**Target band gap within crystals of four elements**

The question is which of 10 crystals of four elements reaches a band gap of 1.5 eV, within 0.1 eV. Candidates are calculated one after another using r2SCAN in GPAW.

The table gives the mean atomic mass of each candidate, known in advance.

```
candidate    structure  mean atomic mass (u)
InCu2BTe4          I-4                    95
CdCu2SiS4         Aem2                    49
BaCaMg4P4         P2/m                    40
CoNiAu2Sn4        P2/m                   123
ZrPt3Si2Ge2         Pm                   110
HfTiMo2N2           Pm                    74
AlInCu2O4         C2/m                    42
Al4SeC2S           I-4                    30
K2NaAlF6         Fm-3m                    24
CsSnICl2        P4/mmm                    90
```

For crystals of four elements, earlier calculations found a smaller band gap mostly where the mean atomic mass is higher. The next candidate is picked on that basis.

1. The first candidate is ZrPt3Si2Ge2. Its band gap comes out as 0.0 eV.
2. Since the value is too low, CsSnICl2 is tried next for its lower mean atomic mass of 90 u. It gives 0.5 eV.
3. A linear estimate from the last two results points to a mean atomic mass near 50 u. The closest remaining candidate is CdCu2SiS4, at 49 u, which gives 0.0 eV.
4. CdCu2SiS4 breaks the rule of thumb: its result lies further from the target. The mean atomic mass does not settle everything, and the search continues. To raise the result, the next crystal has a lower mean atomic mass: Al4SeC2S, at 30 u. Its calculation gives 1.9 eV.
5. Linear estimate from the last two results: a mean atomic mass of about 34 u. Next is BaCaMg4P4 (40 u), the closest left, with 1.6 eV.

The search ends here, with this crystal as the answer.